Target for this search: a minimum direct gap of 2.13 eV, within 0.10 eV, among 11 crystals of space group C2/m. Candidates are calculated in turn with PBEsol in the unnamed code. From earlier calculations, formation energy is already known for each candidate:

| candidate | formation energy (eV/atom) |
|---|---|
| Ba5SeS4 | -2.139 |
| ScCN | -0.579 |
| InAlN2 | -0.386 |
| Y2Hf2O7 | -3.514 |
| Y2ScCu3O6 | -2.402 |
| YCN | -0.593 |
| MgSb2O6 | -1.622 |
| TaZn2N3 | -0.403 |
| AlGaO3 | -2.474 |
| Sc4AlGaN6 | -1.556 |
| ScGa2Cu3O6 | -1.695 |

For crystals of space group C2/m, earlier results indicate that minimum direct gap mostly falls where formation energy is higher. The search uses this to pick candidates.

A first calculation on ScCN yields 0.95 eV.

The value lies below the target. A candidate with a lower formation energy is needed. Sc4AlGaN6, at -1.556 eV/atom, gives 1.47 eV.

Joining the last two results by a straight line gives a formation energy of about -2.796 eV/atom. AlGaO3, with -2.474 eV/atom, is nearest among those left and yields 3.53 eV.

From the last two results, a straight line points to a formation energy of about -1.850 eV/atom. Closest to that is ScGa2Cu3O6, with -1.695 eV/atom, which gives 1.47 eV.

Next, Ba5SeS4 is chosen, since its formation energy of -2.139 eV/atom lies nearest to the -1.945 eV/atom given by a straight line through the last two results. It gives 2.07 eV.

With this result the crystal that was looked for has been found.